Among 17 crystals of three elements, which one has a Young's modulus of 62.8 GPa (within 7.0 GPa)? We compute candidates singly with MACE-MPA-0 in MACE 0.3.16.

From earlier calculations we already know the volume per atom of every candidate. The table collects these values.

```
candidate  structure  volume per atom (Å³)
Nb2WMo2       I4/mmm                  16.7
AlTlNi2       P4/mmm                  14.5
Co2PdPt       P2_1/m                  13.5
Lu4S3O3           Pm                  18.4
Ga2GeS         I-42d                  22.8
ZnCdO2          Cmmm                  15.3
Ta3Se3S           Cm                  19.1
NdMn6Si6      P6/mmm                  13.6
LuNbO4          P2/c                  12.1
Zn8Ag3Au5      Pm-3m                  16.1
TaRuSe4       P2_1/c                  19.8
Ni2MoSi3         R3m                  13.9
Ge3N2O3       Cmc2_1                  11.3
WMo2N3        Cmc2_1                   9.9
AlGa4N5          R3m                  11.5
ScGa5N6           R3                  12.0
ZrSiC2        P6_3mc                  13.5
```

To choose candidates, we use a trend from earlier results: among crystals of three elements, a larger volume per atom mostly comes with a lower Young's modulus.

1. The search begins with AlGa4N5 and obtains 244.8 GPa.
2. Since the value is too high, we choose Nb2WMo2, with a larger volume per atom of 16.7 Å³, and obtain 233.9 GPa.
3. The result exceeds the target. Next comes Ga2GeS, whose volume per atom is larger at 22.8 Å³, and it yields 60.6 GPa.

The result satisfies the target 62.8 GPa, so the search ends here. It takes three runs.